**Solution sheet: band gap of crystals that contain niobium**

Goal: a band gap of 4.442 eV, within 0.100 eV. Candidates: 11 crystals that contain niobium. Method: HSE03 in VASP 6.6.1, one candidate per run. Relaxation of the structures was done earlier, with PBE. For every candidate, the mean atomic mass is already available:

| candidate | structure | mean atomic mass (u) |
|---|---|---|
| TaNb2VO10 | P1 | 41 |
| YNbO4 | P-4m2 | 41 |
| TaNbP2 | Pc | 84 |
| KNbO3 | R3m | 36 |
| LuNbO4 | P-4m2 | 55 |
| Nb2ZnSe6 | P4_2/mnm | 81 |
| TaNbP2O10 | P4mm | 35 |
| NbO2 | P4_2/mnm | 42 |
| NbCuO3 | C2/m | 41 |
| TaNbSe5 | Cmcm | 96 |
| NbCuO3 | R3c | 41 |

Earlier results for crystals that contain niobium show that a higher mean atomic mass mostly goes with a smaller band gap. We use this to choose.

The first candidate is NbCuO3 (C2/m). Its band gap comes out as 1.994 eV. The result is below the target. We pick a crystal with a lower mean atomic mass. This is TaNbP2O10, at 35 u. It gives 4.495 eV. This crystal fits. The search stops here.